A target volume per atom among crystals of space group I-4m2

I look for a volume per atom of 19.4 Å³, within 0.6 Å³, among 13 crystals of space group I-4m2. The calculations are done with SevenNet-l3i5 in SevenNet 0.13.0, one crystal at a time.

For every candidate the mean atomic mass is known in advance, as the following table shows.

| candidate | mean atomic mass (u) |
|---|---|
| LaNbSi2O8 | 34.66 |
| TiSi | 37.98 |
| LaNbSiGeO8 | 38.38 |
| MnNiSb | 78.46 |
| GeBiSbS4 | 75.94 |
| TiMoN | 52.61 |
| Ti2Al3N3O4 | 23.56 |
| SrLiGaP2 | 45.25 |
| AlCu2IN2 | 51.50 |
| AlGa4SbAs4 | 72.73 |
| SmGa3Pt | 110.92 |
| AlIn2Bi2P | 117.59 |
| Si2GeSnO8 | 31.29 |

For crystals of space group I-4m2, I know from earlier results that the volume per atom mostly rises with the mean atomic mass. Where I need a larger volume per atom, I pick a candidate whose mean atomic mass is higher.

My first choice is Ti2Al3N3O4, with a result of 11.1 Å³. That is too low, so I turn to a crystal with a higher mean atomic mass: TiMoN, at 52.61 u. It gives 12.2 Å³. Too low, then. I move to MnNiSb, whose mean atomic mass is higher at 78.46 u, and get 17.1 Å³. Since the value lies below the target, I choose a crystal with a higher mean atomic mass. This is SmGa3Pt (110.92 u), which gives 19.0 Å³. The result lies within the tolerance of the target, which makes this the crystal I wanted.